We look for the pressure at which K4CdAs2 (R-3m) has a lattice parameter c of 26.04 Å, within 0.09 Å, using PET-MAD-S 1.6 calculations in UPET. Calculations are available only at the following settings: 0, 2, 4 and 6 GPa.

The search begins at 0 GPa, with a result of 27.93 Å.

So far the result is too high. It is known that pressure usually shortens the lattice parameters. The search therefore continues with 2 GPa and obtains 27.17 Å.

The direction was right, the step too small. A run at 6 GPa, further on, gives 26.05 Å.

This lies within the tolerance of the target, so the search ends after three runs.